Finding the thickness of a film with (001) faces that gives TiSi2 (Cmcm) a chosen work function

Runs with BLYP in SIESTA are used to find the thickness of a film with (001) faces that brings the work function of TiSi2 (Cmcm) to 3.97 eV, within 0.01 eV. These calculations use structures previously relaxed with PBE. Calculations are available only at 3.6, 5.4, 7.2 and 8.9 Å.

Starting at 3.6 Å, the value is 3.74 eV.

Too low at the end of the range: the first run leaves only one side to search. Running 5.4 Å next gives 3.87 eV.

Since the last step fell short, the search moves on to 7.2 Å, which gives 3.88 eV.

Continuing in the same direction, a run at 8.9 Å gives 3.97 eV.

That lies close enough to the target of 3.97 eV, and the search stops here.